Locating the strain along [111] under uniaxial stress at which FeCo (CsCl type) attains a given density

At which strain along [111] under uniaxial stress does the density of FeCo (CsCl type) come to 8.33 g/cm³, within 0.01 g/cm³? This was determined from EAM calculations performed in LAMMPS 22 Jul 2025. Runs are available at 0, +1, +2 and +3 % and at no other settings.

An initial calculation at 0 % returned 8.38 g/cm³. The value obtained so far was too high. Since stretching a crystal usually lowers its density, the next run used +1 %, which gave 8.33 g/cm³. With this value inside the tolerance, the search was concluded.